We seek, among 9 crystals that contain tungsten, a crystal with a formation energy of -1.78 eV/atom to within 0.09 eV/atom. Each candidate is calculated in turn with PBEsol, using GPAW.

For each of the candidates, the mean nearest-neighbour distance has been determined in previous calculations. The values are as follows.

| candidate | mean nearest-neighbour distance (Å) |
|---|---|
| WSi3C4 (P-43m) | 1.9289 |
| TiWCN (R3m) | 2.1170 |
| TaWC2 (P4/mmm) | 2.1953 |
| WSnO5 (Pmm2) | 1.8788 |
| TiWO5 (Amm2) | 1.8759 |
| VWO4 (P2_1) | 1.9240 |
| TiW2 (I4/mmm) | 2.6988 |
| W7Mo (Pm-3) | 2.5875 |
| WMo3N4 (P-3m1) | 2.1490 |

Previous calculations on crystals that contain tungsten indicate that the formation energy is mostly higher where the mean nearest-neighbour distance is larger. This relation, limited to crystals that contain tungsten, is used to choose the next candidate. We begin with W7Mo, for which the calculation gives 0.10 eV/atom. The value is above the target, and the next candidate is therefore TiWCN, whose mean nearest-neighbour distance of 2.1170 Å is smaller. Its result is -0.79 eV/atom. This is too high, so a crystal with a smaller mean nearest-neighbour distance comes next: WSnO5, whose mean nearest-neighbour distance is 1.8788 Å. It gives -1.79 eV/atom. With this value inside the tolerance, the crystal in question has been found.